The density of crystals of space group P4/mmm that contain tungsten and the search for a set value

We have 10 crystals of space group P4/mmm that contain tungsten. We want one whose density is 6.694 g/cm³, give or take 0.400 g/cm³. The density comes from r2SCAN+SOC calculations in the unnamed code, one crystal after another. For every candidate, we already know the mean atomic mass:

```
candidate  mean atomic mass (u)
Ti3Zn2W                    76.4
TaAl6W                     65.8
TiAl6W                     49.2
Ti3Ru2W                    88.3
NbAl6W                     54.8
Ta3WMo2                   153.1
WMoSi4                     65.4
Ti3Al2W                    63.6
TiTaAl5W                   68.4
W5Mo3                     150.9
```

We use a trend from earlier results. In crystals of space group P4/mmm that contain tungsten, the density is mostly higher when the mean atomic mass is higher. First candidate: Ta3WMo2. Result: 15.242 g/cm³. Since the result is too high, we choose a crystal with a lower mean atomic mass. This is TaAl6W, at 65.8 u. Its result is 7.165 g/cm³. From a straight line through the two most recent points, a mean atomic mass of about 60.7 u is expected to meet the target. Among those left, Ti3Al2W (63.6 u) is nearest, and its result is 6.562 g/cm³. The result is within the tolerance of the target. We have found the crystal.